## Search among crystals that contain manganese for a target maximum atomic spin moment

Among 11 crystals that contain manganese, I searched for one with a maximum atomic spin moment within 0.08 μB of 3.09 μB, calculating the candidates one at a time with PBEsol in VASP 6.6.1. I start from the volumes per atom obtained in earlier calculations, which the table below gives for each candidate.

```
candidate           volume per atom (Å³)
MnCoNiPd (Pmmm)                   11.967
MnN2O6 (Pa-3)                     12.405
Mn2PdRu (P4/mmm)                  13.411
MnAlCoNi (P4mm)                   11.520
LaMnPS (P4/nmm)                   17.942
MnFe2 (P-3m1)                     10.684
CaMgMnO4 (I4mm)                   10.681
Li2MnF6 (P-3m1)                   10.140
Mn2TeSe (P-6m2)                   19.636
SrMnAuAs2 (I-4m2)                 20.929
MnCu2GeTe4 (I-42m)                26.751
```

Among crystals that contain manganese, earlier results show that those with a larger volume per atom mostly have a larger maximum atomic spin moment. I used this to guide the choice. The first candidate is Mn2TeSe, and its maximum atomic spin moment comes out as 3.78 μB. Since the result is too high, the next candidate has a smaller volume per atom. I chose Mn2PdRu (13.411 Å³), which gives 3.32 μB. The linear estimate from the last two results is a volume per atom of about 10.299 Å³. Among the remaining crystals, Li2MnF6 with 10.140 Å³ is nearest, and its result is 2.72 μB. A straight line through the last two results puts the target at a volume per atom of about 12.157 Å³. Of the remaining candidates, MnCoNiPd comes closest (11.967 Å³), and it gives 3.13 μB. So this is the crystal that the search was meant to find, reached after four runs.